Our task is to find, among 10 crystals that contain carbon, a crystal whose elastic constant C44 is 120 GPa, within 5 GPa. We use SevenNet-l3i5 in SevenNet and calculate one candidate after another. Each candidate's formation energy is known from earlier calculations, as shown in this table:

```
candidate,structure,formation energy (eV/atom)
Si4SnC5,P3m1,0.046
HfTiCO,R3m,-1.762
SiSnC2,P6_3mc,0.413
HfCr2CN2,I4/mmm,-0.524
Hf4TiC5,R-3m,-0.963
HfTaC2,P4/mmm,-0.845
Zr3Ti3In2C2,P-4m2,-0.576
GePb2C,R3m,0.976
TiZnCS,R3m,-0.098
NbSiC2,R3m,0.055
```

To choose well, we use what earlier results show for crystals that contain carbon, namely that a higher formation energy mostly comes with a lower elastic constant C44.

Our first candidate, TiZnCS, gives 11 GPa. Since the result is too low, the next candidate should have a lower formation energy. We take Hf4TiC5 (−0.963 eV/atom) and get 187 GPa. With a straight line through the last two results, the target should be at a formation energy of about −0.634 eV/atom. Nearest to that among the rest is Zr3Ti3In2C2, at −0.576 eV/atom, which gives 40 GPa. A straight line through the last two results puts the target at a formation energy of about −0.787 eV/atom. Of the crystals left, HfTaC2 comes nearest, with −0.845 eV/atom, and it gives 143 GPa. This search ends without finding the crystal we wanted. According to the results so far and the rule we used to choose candidates, its formation energy should lie between −0.845 eV/atom and −0.576 eV/atom. None of the untried candidates has a formation energy in that range. Over all four runs, the closest result was the one for HfTaC2, at 143 GPa.